## Tuning the volume per atom of In5Sb2As2P (Cm) by biaxial strain in the (010) plane

We determine the biaxial strain in the (010) plane at which the volume per atom of In5Sb2As2P (Cm) reaches 30.040 Å³, within 0.060 Å³, using PBEsol calculations in VASP. Calculations are available only at -3.6, -2.4, -1.2 and 0 %.

The first run, at −1.2 %, gives 29.575 Å³.

The value so far is too low. Since stretching a crystal usually gives it more volume, the next run used 0 %, which gave 30.023 Å³.

This result lies within the tolerance, which ends the search after two runs.